Search for a target surface energy among films with (0001) faces

This section searches 10 films with (0001) faces for a crystal with a surface energy of 2.4 J/m², allowing a deviation of 0.1 J/m². Calculations with LDA in VASP are carried out for one candidate after another.

From earlier calculations, the mean nearest-neighbour distance is known for every candidate. The values are shown below.

| candidate | crystal structure | film | mean nearest-neighbour distance (Å) |
|---|---|---|---|
| Ag(0001) | P6_3/mmc | 16.3 Å | 2.82 |
| GeO2(0001) | P3_221 | 7.5 Å | 1.75 |
| TaSi(0001) | P6_3/mmc | 4.9 Å | 2.50 |
| Ni(0001) | hcp | 15.9 Å | 2.41 |
| In3Ni2(0001) | P-3m1 | 15.7 Å | 2.60 |
| MoSi2(0001) | P6_222 | 10.9 Å | 2.48 |
| Ti3Pb(0001) | P6_3/mmc | 7.0 Å | 2.82 |
| AlCoW(0001) | P3_112 | 8.5 Å | 2.47 |
| Ge(0001) | hcp | 10.0 Å | 2.84 |
| Sb(0001) | R-3m | 11.0 Å | 2.91 |

For films with (0001) faces, earlier results show a general trend: where the mean nearest-neighbour distance is larger, the surface energy is mostly lower. This trend guides the choice.

For the first candidate, TaSi(0001), the calculated surface energy is 1.7 J/m².

The result lies below the target, so the search turns to Ni(0001), whose mean nearest-neighbour distance of 2.41 Å is smaller. Its calculated value is 2.4 J/m².

This crystal meets the target of 2.4 J/m² within the tolerance, and the search ends after two runs.